The objective is a mean nearest-neighbour distance of 1.8395 Å for SnSiO4 (Cmmm), to within 0.0010 Å, by adjusting the strain along [100] under uniaxial stress. Each run is a rigid-ion Morse calculation in LAMMPS. Calculations are available only at the following settings: -1.6, -0.8, 0, +0.8 and +1.6 %.

An initial run is made at -1.6 % and gives 1.8317 Å.

With the result too low, the next setting is chosen on the side indicated by physics: stretching a crystal usually moves its atoms apart. The run at -0.8 % returns 1.8369 Å.

As the last step was in the right direction but too small, the setting is advanced to 0 %. The result is 1.8423 Å.

No setting is found. The target of 1.8395 Å falls between the results of -0.8 % and 0 %, which are adjacent settings, and neither is within the tolerance. The result for -0.8 %, 1.8369 Å, is the closer of the two. Linear interpolation gives about -0.41 % as the setting that would meet the target.

The table below lists each run described above, in the order performed.

```
strain (%)  mean nearest-neighbour distance (Å)
-1.6                                     1.8317
-0.8                                     1.8369
0                                        1.8423
```